### Crystals that contain indium: picking a crystal by its maximum zone-centre phonon frequency without LO shift

Which of 11 crystals that contain indium has a maximum zone-centre phonon frequency without LO shift of 621.7 cm⁻¹, within 20.0 cm⁻¹? You calculate the maximum zone-centre phonon frequency without LO shift for one candidate at a time with MACE-MPA-0+D3(BJ) in MACE 0.3.16.

The mean atomic mass is known for all candidates and appears in the following table.

| candidate | structure | mean atomic mass (u) |
|---|---|---|
| Lu2GaInO6 | P-3m1 | 63.0 |
| GaIn2Se2S | Cm | 81.6 |
| ScAl2InO6 | Cm | 31.0 |
| Al4InSb4P | I-4 | 74.1 |
| GaInO3 | R3c | 46.5 |
| ScInO3 | P6_3/mmc | 41.6 |
| BaNaIn3P4 | P-43m | 69.9 |
| Y2Sc2InN5 | I4mm | 45.3 |
| In3SbP2 | Cc | 88.0 |
| AlIn2N3 | P3m1 | 49.8 |
| Al2GaIn4P7 | R3m | 57.1 |

We pick candidates with a simple rule that holds for crystals that contain indium: a higher mean atomic mass usually comes with a lower maximum zone-centre phonon frequency without LO shift.

For GaIn2Se2S, the first candidate, you obtain 282.9 cm⁻¹.

Too low, so you choose GaInO3, whose mean atomic mass is lower at 46.5 u. The calculation gives 623.7 cm⁻¹.

That matches the target of 621.7 cm⁻¹, and the search ends after two runs.